Among 13 crystals that contain arsenic, the one with a density of 4.64 g/cm³, within 0.30 g/cm³, was sought by calculating one candidate after another with PBE in VASP.

For every candidate, the table below gives the mean atomic mass, which was known beforehand.

| candidate | structure | mean atomic mass (u) |
|---|---|---|
| Al5AsP4 | I-4m2 | 33 |
| Pt3As | I4/mmm | 165 |
| GaIn4Sb2As3 | R3m | 100 |
| NbAsO5 | Cc | 35 |
| Sb2AsN | P-4m2 | 83 |
| TiGe3As4O2 | P1 | 60 |
| ZnInNiAs | P3m1 | 78 |
| Al2Ga2Sb2AsP | Pm | 68 |
| As4TeSeO4 | C2/m | 57 |
| Fe3Pt3SbAs2 | P-62m | 114 |
| In6Sb3As2P | P31m | 103 |
| Ta2Nb2AsP3 | Cm | 89 |
| La2CuAgAs4 | P-4m2 | 94 |

Since earlier results for crystals that contain arsenic mostly pair a higher mean atomic mass with a higher density, candidates were chosen with this in mind.

Starting with Pt3As, the calculation yields 16.85 g/cm³.

To bring the value down, the search moves to a lower mean atomic mass and takes As4TeSeO4 (57 u), which gives 4.93 g/cm³.

That matches 4.64 g/cm³ within the tolerance, so this crystal is the one being looked for.